Among 11 crystals of three elements I want to find one with a refractive index of 1.470, within 0.050. The refractive index is computed with r2SCAN in the unnamed code for one candidate after another.

I start from the minimum direct gap of the candidates, which is known from earlier calculations:

| candidate | minimum direct gap (eV) |
|---|---|
| Al4AsP3 (R3m) | 2.628 |
| Ga4AsP3 (R3m) | 1.670 |
| MgZnS2 (R3m) | 3.012 |
| ZrHf3O8 (Amm2) | 5.062 |
| Si2N2O (Cmc2_1) | 5.611 |
| PbTiO3 (P4mm) | 3.153 |
| Y3NbO7 (Cmcm) | 3.422 |
| ScAlO3 (R-3c) | 4.510 |
| Li2SnF6 (P321) | 6.476 |
| HfSiO4 (F-43m) | 5.351 |
| Zn3BeTe4 (P-43m) | 2.308 |

I rely on a pattern seen earlier for crystals of three elements: those with a larger minimum direct gap mostly show a lower refractive index.

My first choice is Zn3BeTe4, with a result of 2.754. Too high, then. I move to Li2SnF6, whose minimum direct gap is larger at 6.476 eV, and get 1.450. The result lies within the tolerance of the target, which makes this the crystal I wanted.